### ScInSi2O7 (C2): reaching a target maximum gap near the Fermi level by varying the share of O replaced by N

We vary the share of O replaced by N for ScInSi2O7 (C2). The goal is a maximum gap near the Fermi level of 3.61 eV, within 0.08 eV. The calculations use PBEsol in Quantum ESPRESSO. Only a fixed set of settings is available. These are 0, 4.76, 7.14 and 14.29 %.

We begin with 7.14 %. This gives 2.02 eV. The value falls short of the target. A second run is needed to see the trend. At 4.76 % we get 2.06 eV.

We moved toward the target but did not reach it. We continue to 0 %. This gives 3.60 eV. This value is close enough to the target. No further runs are needed.